Using GPAW at the rSCAN level, we search for the share of Ge replaced by C that brings the mean nearest-neighbour distance of SiGe (zinc blende) to 2.3872 Å within 0.0300 Å. The accessible settings are limited to 0, 25, 50, 75 and 100 %.

We start at 100 % and obtain 1.8862 Å.
With the first run at an extreme setting falling short of the target, the search continues only toward the remaining side. At 75 %, the value is 1.9955 Å.
The last step went the right way but not far enough, so 50 % is next. It gives 2.0762 Å.
Still short of the target after a step in the right direction, the search continues at 25 %, yielding 2.1539 Å.
Further along, at 0 %, the result is 2.4046 Å.
The result agrees with the target of 2.3872 Å within the tolerance, and the search is complete.

Below, the runs appear in the order in which they were made.

| share replaced (%) | mean nearest-neighbour distance (Å) |
|---|---|
| 100 | 1.8862 |
| 75 | 1.9955 |
| 50 | 2.0762 |
| 25 | 2.1539 |
| 0 | 2.4046 |